## Hf4Ti2C3N3 (Pm): finding the shear strain between [001] and [010] that gives a chosen mean nearest-neighbour distance

This section determines the shear strain between [001] and [010] at which Hf4Ti2C3N3 (Pm) attains a mean nearest-neighbour distance of 2.17 Å, with a tolerance of 0.01 Å. All runs use PBEsol in SIESTA. Only the settings 0, +2.25, +4.5 and +6.75 % can be computed.

At 0 %, the calculation yields 2.20 Å. The opening run sat at one end of the range of settings. Its value is too high. This leaves only the settings on one side. The search continues with +4.5 %, which yields 2.17 Å. This value is close enough to the target of 2.17 Å. No further run is needed.